The goal is a crystal with an ionisation energy of 6.255 eV, within 0.050 eV, from a pool of 16 films with (110) faces that contain phosphorus. Calculations with r2SCAN, run in VASP 6.6.1, check the candidates one by one. Each candidate's band gap has been calculated before. The values are as follows.

```
candidate	crystal structure	film	band gap (eV)
Al2SbP(110)	–	9 Å, P at the surface	1.1
Al3As2P(110)	–	12 Å, P at the surface	1.4
CuP2(110)	P2_1/c	3.5 Å	0.4
GaP(110)	zinc blende	11.5 Å	1.4
BP(110)	zinc blende	19.2 Å	0.6
Al2AsP(110)	Pmn2_1	10.2 Å	2.0
AlInP2(110)	I-42d	4.0 Å	2.4
Ga2InP3(110)	Cmc2_1	3.9 Å	2.5
CdSnP2(110)	I-42d	4.2 Å	1.6
Al7As5P2(110)	–	14 Å, P at the surface	1.2
SrCaPCl(110)	P4/mmm	9.1 Å	1.2
LuPO4(110)	I4_1/amd	9.6 Å	5.3
MgGeP2(110)	I-42d	4.1 Å	1.6
CdGeP2(110)	I-42d	8.1 Å	1.1
AlP(110)	zinc blende	3.9 Å	2.7
CuPN2(110)	I-42d	9.3 Å	1.7
```

The search is guided by earlier results for films with (110) faces that contain phosphorus, in which a larger band gap usually came with a higher ionisation energy. Calculated first, Ga2InP3(110) yields an ionisation energy of 5.914 eV. Since the result is too low, the search turns to AlP(110), whose band gap is larger at 2.7 eV. Its result is 6.284 eV. AlP(110) gives 6.284 eV, close enough to 6.255 eV, and the search is complete after two runs.